The aim is to find the biaxial strain in the (001) plane at which the mean nearest-neighbour distance of La2Sc2SiSn (I4mm) reaches 3.054 Å, within 0.001 Å. Calculations with PBE in CP2K 2026.2 are used. The available settings are limited to -0.5, 0, +0.5 and +1 %.

The first run, at 0 %, gives 3.062 Å.

As the value is too high and stretching a crystal usually moves its atoms apart, the next run uses -0.5 %. The result is 3.054 Å.

The result is within tolerance, which ends the search after two runs.